The task is to find the share of Al replaced by In at which AlN (rock salt) has a lattice parameter a of 4.049 Å, within 0.030 Å, using PBEsol in Quantum ESPRESSO. The choice is limited to 0, 25, 50, 75 and 100 %, since runs are possible only there.

The first result, at 50 %, is 4.411 Å. The result lies above the target, and one run cannot tell which way to move. Trying 0 % gives 4.044 Å. The result is within the tolerance, and no further run is needed.